Looking for the pressure that gives Pt3Sn (Cu3Au type) an elastic constant C12 of 247.2 GPa (within 3.0 GPa). Using PBEsol in VASP. We can compute at 0, 3, 6, 9 and 12 GPa and at no other settings.

At 0 GPa the value is 193.3 GPa. The first run used the setting at one end of the range. Its value was too low. Only settings on one side are left, so 6 GPa is next. It gives 221.7 GPa. By a straight line through the last two points, the target lies at about 11.4 GPa. The run at 12 GPa, the closest setting available, gives 249.2 GPa. Result at 12 GPa is 249.2 GPa. That meets 247.2 GPa. Stopping here.